The task is to find which of 16 crystals that contain fluorine has a formation energy of -3.15 eV/atom, to within 0.07 eV/atom. The formation energy is calculated for one candidate at a time with r2SCAN in GPAW. The following table gives the known mean atomic mass for every candidate.

| candidate | structure | mean atomic mass (u) |
|---|---|---|
| BaLiF3 | cubic perovskite | 40.3 |
| ZnF2 | fluorite | 34.5 |
| KPdF3 | cubic perovskite | 40.5 |
| K2CaMgF6 | Fm-3m | 25.7 |
| CsCdCO3F | P-6m2 | 46.3 |
| VCrF6 | R-3 | 27.1 |
| K3Mg2CdF9 | P-3m1 | 30.0 |
| MgF2 | fluorite | 20.8 |
| CsRb2KZr2F12 | P3m1 | 41.9 |
| Na3ScF6 | Fm-3m | 22.8 |
| KAlF4 | I-4m2 | 23.7 |
| BaNiF4 | Cmc2_1 | 45.3 |
| CsPbF3 | R3c | 79.4 |
| NaHgF2 | R-3m | 65.4 |
| K3MgCd2F9 | P-3m1 | 35.8 |
| VZnF5 | C2/c | 30.2 |

In crystals that contain fluorine, earlier calculations show the formation energy tending to be higher when the mean atomic mass is higher. Candidates are chosen with this in mind. We began with K2CaMgF6, which gives -3.63 eV/atom. The value falls short of the target. We therefore moved to K3MgCd2F9, whose mean atomic mass is higher at 35.8 u, and obtained -2.97 eV/atom. The straight line through the two latest results meets the target at a mean atomic mass of about 33.0 u. Among the remaining crystals ZnF2, with 34.5 u, is closest, and its result is -2.44 eV/atom. ZnF2 went the wrong way, against the expected trend. Evidently the mean atomic mass does not decide the matter alone. Since the value is too high, the search moves to a lower mean atomic mass and takes VCrF6 (27.1 u), which yields -3.16 eV/atom. VCrF6 gives -3.16 eV/atom, which satisfies the target. In total, four runs were needed.